This search covers 9 crystals that contain potassium. The target is a bulk modulus of 39.9 GPa, within 2.0 GPa, and each candidate gets its own PET-OMat-S run in UPET 0.3.1.

Earlier calculations provide the following values of mean nearest-neighbour distance for the candidates.

| candidate | structure | mean nearest-neighbour distance (Å) |
|---|---|---|
| K4CdAsP | R3m | 2.9753 |
| K2PtF4 | Fmmm | 2.2725 |
| K3NaHg8 | P3m1 | 3.3304 |
| K4Na2Al2AsP3 | Cm | 2.8138 |
| K3Zn2HgSb3 | R32 | 3.0262 |
| KScFe2O4 | P4/mmm | 2.1438 |
| K3NaH4 | Pmmm | 2.6791 |
| KMgF3 | cubic perovskite | 2.1942 |
| CsKAu2 | P4/mmm | 3.5452 |

Earlier results for crystals that contain potassium show that a larger mean nearest-neighbour distance mostly goes with a lower bulk modulus. This guides the choice.

First candidate: K3Zn2HgSb3, with 22.8 GPa.

The value is below the target. We move to a smaller mean nearest-neighbour distance and try K3NaH4 (2.6791 Å), which gives 15.5 GPa.

K3NaH4 does not follow the rule of thumb and lands further off. The mean nearest-neighbour distance is not the whole story. We go on. Since the result is too low, the next candidate has a smaller mean nearest-neighbour distance: KScFe2O4, at 2.1438 Å, giving 72.2 GPa.

Too high. Next is K2PtF4, whose mean nearest-neighbour distance is larger, at 2.2725 Å. The result is 38.8 GPa.

The result meets the target of 39.9 GPa, so this is our crystal.